**Finding the biaxial strain in the (001) plane that gives SiO2 (rutile) a chosen minimum optical phonon frequency**

We look for the biaxial strain in the (001) plane at which the minimum optical phonon frequency of SiO2 (rutile) reaches 213 cm⁻¹ within 1 cm⁻¹, and answer this with PBEsol calculations in VASP. Only the settings -2, -1, 0, +1 and +2 % are open to calculation.

The search begins at 0 %, where the result is 217 cm⁻¹. To find the direction from a value that is too high, we add a run at +1 %, which yields 221 cm⁻¹. A linear estimate from the last two runs places the target near −1.0 %. We run at −1 %, the closest setting available, and obtain 213 cm⁻¹. This lies within the tolerance of the target, so the search ends.